## Finding the right biaxial strain in the (10-10) plane for a chosen mean nearest-neighbour distance in InN (wurtzite)

The goal is a mean nearest-neighbour distance of 2.177 Å for InN (wurtzite), give or take 0.001 Å. The question is what biaxial strain in the (10-10) plane gets there. We use PBE calculations in GPAW 26.7.0 to find out. Runs were possible at a fixed set of settings only. These were -2.25, -1.5, -0.75 and 0 %.

A first calculation at -1.5 % gives 2.167 Å. The search tries -0.75 % next and gets 2.173 Å. The reason for this choice is simple. The value was too low, and stretching a crystal usually moves its atoms apart.

Draw a straight line through the last two points. It reaches the target near -0.25 %. At 0 %, the nearest option, the result is 2.179 Å. The best the search can offer is 0 %, with 2.179 Å. It is not within the tolerance. The target of 2.177 Å lies between the results for the neighbouring settings -0.75 % and 0 %. On a straight line between those results, it would be reached at about -0.25 %.